Among 10 crystals that contain nitrogen, the aim is one with a mean nearest-neighbour distance of 2.2004 Å, within 0.0100 Å. Candidates are calculated one after another with PBEsol in Quantum ESPRESSO.

The table gives the known mean atomic mass of each candidate.

```
candidate	structure	mean atomic mass (u)
YAl2InN4	R3m	39.21
HfTiN2	P2/m	63.59
Sc2Al3In2N7	Cm	35.61
Nb4CrN5	P-6m2	49.37
HfTi2CN2	I4/mmm	52.37
ZrSi4GeN8	F-43m	27.73
Ta3WN4	Imm2	97.84
GaAs3N4	P3m1	43.81
MnCN2	P-6m2	23.74
LiScN2Cl2	P2_1/c	25.14
```

For crystals that contain nitrogen, earlier results show a larger mean nearest-neighbour distance mostly in those with a higher mean atomic mass. The search follows this.

First candidate: GaAs3N4, giving 1.9419 Å.

Below the target. HfTiN2 has a higher mean atomic mass, 63.59 u, and gives 2.1467 Å.

Since the value is too low, the next choice is Ta3WN4, whose mean atomic mass is higher at 97.84 u. The result is 2.1979 Å.

This is the crystal I was looking for, so the search ends here.